Here is a search problem. Which of these 13 crystals of space group Cm has a minimum direct gap of 2.609 eV to within 0.100 eV? We answer it with VASP at the PBE level, one candidate after another. For each candidate, the volume per atom is known from earlier calculations and is shown in the table.

```
candidate       volume per atom (Å³)
NaLi3Ta2Nb2O12                 15.06
Ga4As3P                        22.97
GeSnSe2                        25.96
Al4Ga4As3P5                    21.86
Rb6AlTlO6                      22.23
GeSnTe2                        30.75
B6PN5                           6.88
Ba3Ti2SnO9                     13.57
ZnCd2Te2S                      30.28
Al8GaInAs10                    24.11
Mg6Te5S                        32.27
CdSn5O6                        18.45
La2SiGeO7                      15.60
```

Earlier results for crystals of space group Cm show that those with a larger volume per atom mostly have a smaller minimum direct gap. We use this to guide the choice.

Starting with GeSnSe2, we get 0.245 eV. This is too low, so a crystal with a smaller volume per atom is chosen next: Ba3Ti2SnO9, with a volume per atom of 13.57 Å³. It gives 2.598 eV. The result is close enough, so the search can stop here with this crystal.